Among 15 films that contain oxygen, the search looks for one with an ionisation energy of 2.08 eV, within 0.10 eV. Each candidate is calculated separately with PBE in VASP. For each candidate, the mean nearest-neighbour distance is already known from earlier calculations:

```
candidate	crystal structure	film	mean nearest-neighbour distance (Å)
Y2ZrCdO6(001)	P2_1/c	8.6 Å	2.1102
ScInO3(100)	C2/m	17.5 Å	2.0700
ZnO(10-10)	wurtzite	11.4 Å	1.9468
NaGdO2(001)	I4_1/amd	8.0 Å	2.2942
BaLaGaO4(100)	I4mm	4.0 Å	2.1574
HfO2(010)	P2_1/c	5.2 Å	1.9733
CaO(001)	rock salt	19.4 Å	2.3949
NaTaO3(001)	Pnma	5.5 Å	1.9778
LaLu2ScO6(11-20)	–	8 Å, Sc at the surface	2.0941
SnSiO4(010)	Cmmm	9.8 Å	1.8637
SnO2(001)	rutile	8.1 Å	2.0300
MgSiO3(100)	C2/m	6.3 Å	1.7253
Al2Ga2SiO8(001)	C2/m	22.5 Å	1.8204
TiO2(110)	I4_1/amd	6.7 Å	1.8575
Cs2O(11-20)	R-3m	4.2 Å	2.6680
```

The choice of candidate follows a trend from earlier results for films that contain oxygen: where the mean nearest-neighbour distance is larger, the ionisation energy is mostly lower.

The search starts with BaLaGaO4(100), which gives 4.27 eV. Too high. The next candidate, CaO(001), has a larger mean nearest-neighbour distance of 2.3949 Å and gives 4.07 eV. To lower the result, the search moves to a larger mean nearest-neighbour distance, choosing Cs2O(11-20) (2.6680 Å). Its result is 2.09 eV. This crystal is the one that was looked for, and the search ends after three runs.